Which biaxial strain in the (111) plane brings the volume per atom of WO3 (ReO3 type) to 13.96 Å³? We accept results within 0.02 Å³. Each run is done with the unnamed code at the PBEsol+SOC level. The list of possible settings is fixed: 0, +1.2, +2.4 and +3.6 %. Runs at other settings are not possible.

The search begins at 0 %, with a result of 13.70 Å³. So far the result is too low. From physics, stretching a crystal usually gives it more volume. The next setting is chosen on the side this points to. +1.2 % gives 13.83 Å³.

A linear estimate from the last two points puts the target near +2.4 %. We run +2.4 %, the closest setting. It gives 13.96 Å³. That is within the tolerance of the target. The search ends here.

The runs above are summed up in the next table. Rows follow the order of the runs.

| strain (%) | volume per atom (Å³) |
|---|---|
| 0 | 13.70 |
| 1.2 | 13.83 |
| 2.4 | 13.96 |